The aim was to identify, among 12 tantalum vacancies, a crystal whose defect formation energy is 6.026 eV to within 0.600 eV, with each candidate calculated in turn by PBE in the unnamed code. Table entries below give the outward shift of the neighbours of each candidate as known from earlier calculations.

| candidate | crystal structure | defect | mean outward shift of neighbours (Å) |
|---|---|---|---|
| YTaO4 | P2/c | Ta vacancy, cell of 23 atoms | 0.2 |
| Ta3NbN4 | Cmm2 | Ta vacancy (site 1 of 2), cell of 31 atoms | 0.1 |
| Li2TaNbO6 | R3 | Ta vacancy, cell of 39 atoms | 0.3 |
| TaVC2 | R-3m | Ta vacancy, cell of 27 atoms | 0.0 |
| HfTaC2 | R-3m | Ta vacancy, cell of 27 atoms | 0.1 |
| TaNbN2 | Amm2 | Ta vacancy, +3% biaxial strain in the (11-20) plane, cell of 31 atoms | 0.1 |
| HfTa2Mo2C5 | C2/m | Ta vacancy, cell of 29 atoms | 0.0 |
| TaNbN | P4/nmm | Ta vacancy, cell of 23 atoms | 0.0 |
| TaV2 | cubic Laves | Ta vacancy, cell of 23 atoms | 0.0 |
| Ta2VN3 | P3 | Ta vacancy (site 4 of 4), cell of 35 atoms | 0.1 |
| TaNbCN | Pmm2 | Ta vacancy (next to 4 C and 2 N), cell of 31 atoms | 0.2 |
| TaNb3Sb4 | Pmm2 | Ta vacancy, cell of 31 atoms | -0.1 |

In earlier results for tantalum vacancies, crystals with a larger outward shift of the neighbours mostly had a higher defect formation energy as well, which guides the selection here.

Calculated first, the Ta vacancy in TaV2 has a defect formation energy of 5.392 eV.

The value lies below the target, and the next candidate, the Ta vacancy in HfTaC2, has a larger outward shift of the neighbours of 0.1 Å. It yields 6.049 eV.

As this value agrees with 6.026 eV within the tolerance, this is the crystal sought, and the search ends here.